The share of Sr replaced by Ca is sought at which the lattice parameter a of SrHg (CsCl type) comes to 5.54 Å, within 0.01 Å. The lattice parameter a is calculated with PBEsol in VASP 6.6.1. The admissible settings are 0, 33.3, 66.7 and 100 %, and no others.

Starting at 33.3 %: 5.46 Å. Below the target, with no direction known from a single run. Run 2, at 0 %: 5.54 Å. The target is 5.54 Å, and this result is within the tolerance. Total: two runs.